The workflow varies the biaxial strain in the (100) plane for TaWC2 (P4/mmm). It stops when the calculated Fermi velocity is within 0.060 ×10⁵ m/s of 8.169 ×10⁵ m/s. All runs use PBE in SIESTA. The crystal structures were relaxed beforehand with r2SCAN. The available settings are limited to 0, +1.2, +2.4 and +3.6 %.

The first run is at 0 %. It gives 8.516 ×10⁵ m/s.

The first run used the setting at one end of the range, and its value is too high. Only settings on one side of it remain. The next run uses +1.2 %. It gives 8.178 ×10⁵ m/s.

The result is close enough to the target. The search finishes after two runs.